Finding the biaxial strain in the (100) plane that gives Zr2TiGeO8 (Cm) a chosen minimum direct gap

The aim is to find the biaxial strain in the (100) plane that brings the minimum direct gap of Zr2TiGeO8 (Cm) to 5.917 eV within 0.008 eV. We calculate this with PBE0 in VASP. Before these calculations, the crystal structures are relaxed with r2SCAN. We compute this quantity only at 0, +1, +2 and +3 %.

The search begins at +3 %, which yields 5.757 eV.

The search starts at one end of the range, where the value turns out too low. The remaining settings all lie on one side, and the run with +2 % returns 5.807 eV.

A straight line through the last two runs reaches the target at about -0.2 %. The nearest available setting, 0 %, gives 5.916 eV.

The result meets the tolerance, and no further runs are needed.